We calculate the lattice parameter a of Nb2CO (Imm2) with r2SCAN in the unnamed plane-wave code at several values of the share of C replaced by Si, and stop when it reaches 3.068 Å within 0.020 Å. At present the workflow accepts just the settings 0, 33.3, 66.7 and 100 %.

The first run, at 100 %, gives 3.367 Å. At the outermost setting the first run gives a value that is too high. The remaining candidates all lie on one side, and the next run, with 33.3 %, gives 3.080 Å. The value is close enough to 3.068 Å, so no further runs follow.